# In search of the right biaxial strain in the (100) plane: the volume per atom of Mg6ZnO7 (C2/m)

The aim here is to find the biaxial strain in the (100) plane at which Mg6ZnO7 (C2/m) attains a volume per atom of 9.334 Å³, to within 0.010 Å³. The answer comes from calculations with rigid-ion Morse, run in LAMMPS 22 Jul 2025. Within this study, a crystal can be computed at -1, -0.5, 0, +0.5 and +1 % only.

A first calculation at -0.5 % yields 9.396 Å³. It is well established that stretching a crystal usually gives it more volume. As the current result was too high, the setting -1 % was the sensible next choice, and it returned 9.332 Å³. The value is acceptably close to 9.334 Å³, and no further runs are required. If the value is interpolated between runs, 9.334 Å³ itself corresponds to roughly -0.984 %.